## Finding the biaxial strain in the (001) plane that gives Li2CN2 (I4/mmm) a chosen volume per atom

We want to find the biaxial strain in the (001) plane at which Li2CN2 (I4/mmm) has a volume per atom of 11.82 Å³, give or take 0.02 Å³. To get there we run PBEsol calculations in VASP. The list of possible settings is short: -1, -0.5, 0, +0.5 and +1 %. Nothing outside that list can be run.

We begin at -1 %, which gives 11.49 Å³. Here the physics tells us where to go: stretching a crystal usually gives it more volume. Our value is too low, so we step to 0 % and get 11.65 Å³. A straight line through the two most recent points crosses the target at about +1.06 %. Running at the nearest setting, +1 %, gives 11.81 Å³. This result is close enough to the target of 11.82 Å³, which ends the search.